This search looks for the pressure that brings the volume per atom of Al3GaB2N6 (P3m1) to 8.852 Å³, to within 0.030 Å³, using PBEsol in VASP. Runs are available at 0, 2.5, 5 and 10 GPa and at no other settings.

The search begins at 0 GPa, where the result is 9.115 Å³. It is known that pressure lowers the volume per atom. Since the value found so far is too high, the search shifts accordingly to 5 GPa, where the result is 8.924 Å³. The direction was right and the distance too short. Going on to 10 GPa gives 8.752 Å³. No available setting delivers the target of 8.852 Å³ within the tolerance. It lies between the results of the neighbouring settings 5 GPa and 10 GPa, of which 5 GPa is closer at 8.924 Å³. Drawing a straight line between those two results suggests the target would be met at around 7.1 GPa.